The search covers 13 crystals of three elements for an effective electron mass of 0.20 mₑ ± 0.01 mₑ. Each candidate is calculated separately with r2SCAN+D4 in VASP. Earlier calculations provide the following band gaps for the candidates.

```
candidate                  band gap (eV)
Ba3MgO4 (Pm-3m)                     1.09
InSbSe3 (R3m)                       0.68
BiBrO (P4/nmm)                      2.56
Al4CO4 (Cmc2_1)                     4.38
CdHgS2 (P-4m2)                      0.63
BaMg3O4 (Pm-3m)                     0.81
GaInS2 (P6_3mc)                     1.49
BaClF (P4/nmm)                      5.94
AgBO2 (I-42d)                       1.70
GaB7N8 (Imm2)                       1.59
CsKS (half-Heusler)                 2.38
BiSBr (Pnma)                        2.30
LaAlO3 (cubic perovskite)           4.03
```

For crystals of three elements, earlier results link a larger band gap to a larger effective electron mass in most cases. This trend guides which candidate comes next. CsKS is calculated first and gives 0.37 mₑ. The value is too high. CdHgS2, whose band gap is smaller at 0.63 eV, gives 0.08 mₑ. A straight-line estimate gives a band gap of about 1.35 eV. Of the remaining candidates, GaInS2 at 1.49 eV is nearest. Result: 0.20 mₑ. The target is met within the tolerance, and this crystal ends the search.